**Biaxial strain in the (0001) plane required for a target density in SiC (wurtzite)**

The question addressed is at which biaxial strain in the (0001) plane the density of SiC (wurtzite) comes to 3.216 g/cm³, within 0.008 g/cm³. It is answered with PBEsol calculations in ABINIT 10.8.3. No settings other than 0, +1, +2 and +3 % can be used for runs.

The search is started at +3 %, where 3.050 g/cm³ is obtained. Because stretching a crystal usually lowers its density, and the value so far is too low, the search was moved to +2 %. A value of 3.105 g/cm³ was found. A straight-line estimate through the last two points gives about 0.0 %. The nearest available setting is 0 %, and it yields 3.218 g/cm³. The tolerance is met, and the search is concluded after three runs.